Calculations with PBE+D3(BJ) in the unnamed code were used to establish the biaxial strain in the (0001) plane at which GaS (P6_3/mmc) attained a maximum zone-centre phonon frequency without LO shift of 349 cm⁻¹, with a tolerance of 1 cm⁻¹. The grid of settings comprised -1.5, 0, +1.5 and +3 % only.

At 0 %, the initial calculation yielded 358 cm⁻¹. Since the value was above the target and one run gave no indication of direction, a second calculation was performed at -1.5 %, yielding 367 cm⁻¹. A linear estimate from the last two runs placed the target near +1.5 %, so the next run was made at +1.5 %, the closest available setting. It gave 348 cm⁻¹. The result met the target of 349 cm⁻¹ within the tolerance, so no further runs were made.